For LaNi5 (P6/mmm), I look for the shear strain between [0001] and [11-20] that brings the mean nearest-neighbour distance to 2.4814 Å, with a tolerance of 0.0010 Å. Each run is a PBEsol calculation in VASP. I can only run the calculation at the following settings: 0, +1.12, +2.25 and +3.38 %.

I start with a run at 0 % and obtain 2.4886 Å. At the extreme setting I started from, the result was too high. With just one direction left open, +2.25 % is next, and it gives 2.4737 Å. Fitting a straight line through the two latest runs, I estimate +1.1 %. At +1.12 %, the closest setting available, the value is 2.4811 Å. That meets the target: at +1.12 % the value is 2.4811 Å.